It is to be determined at which biaxial strain in the (11-20) plane the volume per atom of BP (wurtzite) reaches 11.888 Å³, within 0.030 Å³. This is answered by calculations with PBEsol in Quantum ESPRESSO. The available settings are limited to 0, +0.8, +1.6 and +2.4 %, and no runs are possible at other values.

Starting at 0 %, the first result is 11.546 Å³.

So far the result is too low. It is known that stretching a crystal usually gives it more volume. The search is therefore moved to +1.6 %, and 11.880 Å³ is obtained.

With this result inside the tolerance, the search is complete after two runs.